Controlling the density of ZnCdTe2 (P-4m2) with the biaxial strain in the (001) plane

Our aim is a density of 5.597 g/cm³ for ZnCdTe2 (P-4m2), within 0.008 g/cm³, by choosing the biaxial strain in the (001) plane. We find the right setting through PW91 calculations done with GPAW. The settings open to us are limited to -3, -2, -1 and 0 %, so only these can be considered.

At 0 %, the first calculation yields 5.553 g/cm³. The result is too low. Physics helps with the next choice here: stretching a crystal usually lowers its density. Following this, we move to −2 %, which gives 5.652 g/cm³. If we draw a straight line through the last two results, it meets the target near −0.9 %. We therefore run at −1 %, the closest available setting, and obtain 5.601 g/cm³. Since this falls within the tolerance, the search ends after three runs.